### Search over biaxial strain in the (0001) plane for a target volume per atom in LaAl2BiO6 (R32)

At what biaxial strain in the (0001) plane does the volume per atom of LaAl2BiO6 (R32) come to 10.362 Å³, within 0.040 Å³? To answer this, we carried out CHGNet 0.3.0+D3(BJ) calculations with the chgnet package. Runs could be performed only at -4.5, -3, -1.5 and 0 %.

At 0 %, the first calculation yields 10.871 Å³. Our value is too high. We know that stretching a crystal usually gives it more volume, so the next setting to try is -3 %, and it yields 10.464 Å³.

The last step helped but was not large enough. A run further on, at -4.5 %, gives 10.278 Å³. The target of 10.362 Å³ lies between the results for the neighbouring settings -4.5 % and -3 %, but neither result is within the tolerance. The closest is -4.5 %, with 10.278 Å³. A straight line between the two results reaches the target at about -3.8 %.

For reference, every run discussed so far is collected in the following table in the order it was made.

| strain (%) | volume per atom (Å³) |
|---|---|
| 0 | 10.871 |
| -3 | 10.464 |
| -4.5 | 10.278 |